## Finding the biaxial strain in the (001) plane at which Ba2ScTaO6 (P4/mmm) has the desired volume per atom

At what biaxial strain in the (001) plane does the volume per atom of Ba2ScTaO6 (P4/mmm) reach 13.93 Å³, within 0.03 Å³? This is determined by calculations with PBE in CP2K 2026.2. The available settings are limited to -3.6, -2.4, -1.2 and 0 %, and no runs can be made at other values.

The initial run at 0 % gives a value of 14.36 Å³. As stretching a crystal usually gives it more volume, and the present result is too high, the setting -1.2 % lies on the appropriate side. Its run gives 14.14 Å³. The last two runs, joined by a straight line, point to about -2.3 %. At -2.4 %, the nearest setting available, the result is 13.92 Å³. This value meets the tolerance, and no further runs are needed.